### Finding the biaxial strain in the (0001) plane that gives KSrCO3F (P-6m2) a wanted strain normal to the plane

At which biaxial strain in the (0001) plane does the strain normal to the plane of KSrCO3F (P-6m2) reach −0.375 %, within 0.070 %? This is answered with PET-OMat-S+D3(BJ) calculations in UPET 0.3.1. The calculations are limited to -2, -1, +1 and +2 %, and no other settings are possible.

A first calculation at +2 % gives −0.635 %.

So far the result is too low. From physics we know that a crystal that is stretched in a plane usually gets thinner across it. Following that, the next run is at +1 %, which gives −0.328 %. That is close enough to the target −0.375 %, and the search ends after two runs.